Tuning the distance to the site's neighbours of BaZrO3 (cubic perovskite) by share of O replaced by N

At which share of O replaced by N does the distance to the site's neighbours of BaZrO3 (cubic perovskite) reach 2.126 Å, within 0.004 Å? Calculations with PBEsol in VASP 6.6.1 answer this. Values are available at 0, 4.17, 8.33 and 16.67 %. Other settings have no entries.

We start at 16.67 %. This gives 2.174 Å. At the end setting of the first run, the value was too high. So the search can only move one way. 4.17 % comes next, with a result of 2.112 Å.

A linear estimate from the last two runs gives about 7.0 %. We run at the nearest setting, 8.33 %, and get 2.125 Å. This is within the tolerance. The search ends here.